Volume per atom of crystals that contain cobalt: selection of a candidate

This section searches 11 crystals that contain cobalt for a volume per atom of 15.0 Å³, with a tolerance of 0.3 Å³. The volume per atom of each candidate is computed in turn with VASP at the PBE level. For all candidates the mean atomic mass is known in advance. The values are:

\begin{tabular}{lrr}
\hline
candidate & structure & mean atomic mass (u) \\
\hline
CoPd3Si2Ge2 & Pm & 72 \\
KCoF3 & cubic perovskite & 31 \\
MnIn2Co & P4/mmm & 86 \\
Co2Cu2Pt & R3m & 88 \\
PrGaCo6Si5 & P6mm & 54 \\
Zr5CoSb3 & P6\_3/mcm & 98 \\
Zr4CoSi & P4/mcc & 75 \\
Fe3CoNi2P3 & Amm2 & 49 \\
Nd2InCo2 & Pbam & 104 \\
MnCoNiPd & Pmm2 & 70 \\
Ba2Ti2Co2As4O & I4/mmm & 73 \\
\hline
\end{tabular}

The choice was guided by earlier results for crystals that contain cobalt, in which a higher mean atomic mass mostly comes with a larger volume per atom.

1. The first calculation is for MnCoNiPd and gives 12.8 Å³.
2. Because the result is too low, MnIn2Co is calculated next, as its mean atomic mass of 86 u is higher. It gives 16.6 Å³.
3. A straight line through the last two results puts the target at a mean atomic mass of about 79 u. Of the crystals left, Zr4CoSi comes nearest, at 75 u, and gives 19.0 Å³.
4. The rule of thumb fails for Zr4CoSi, whose result is further from the target. So the mean atomic mass is not the only relevant quantity. Since the value is too high, the next candidate should have a lower mean atomic mass. CoPd3Si2Ge2 (72 u) is chosen and gives 15.0 Å³.

With this result the search is complete: this crystal is the one required.